Lattice parameter b of Ti3Co2NiSi3 (Amm2) as a function of share of Si replaced by Ge

At which share of Si replaced by Ge does the lattice parameter b of Ti3Co2NiSi3 (Amm2) reach 10.584 Å, within 0.010 Å? Calculations with PBE in the unnamed plane-wave code answer this. The settings available for runs are 0, 33.3, 66.7 and 100 %, and no others.

A run at 33.3 % comes first. It gives 10.557 Å. This lies below the target. A second run at 66.7 % should show which way to go. It yields 10.582 Å. This result meets the target. The search stops after two runs.